The aim is to find the strain along [0001] under uniaxial stress at which the volume per atom of Y5Si3 (P6_3/mcm) equals 23.774 Å³ to within 0.010 Å³. Calculations were performed with PET-OMAD-S in UPET. Calculations are available only at -1.5, -1, -0.5 and 0 %.

The first run, at 0 %, gives 23.857 Å³. The value obtained so far is too high, and stretching a crystal usually gives it more volume. The search therefore moved to -0.5 %, where the result is 23.778 Å³. The deviation from the target of 23.774 Å³ is within the tolerance, and the search ends after two runs.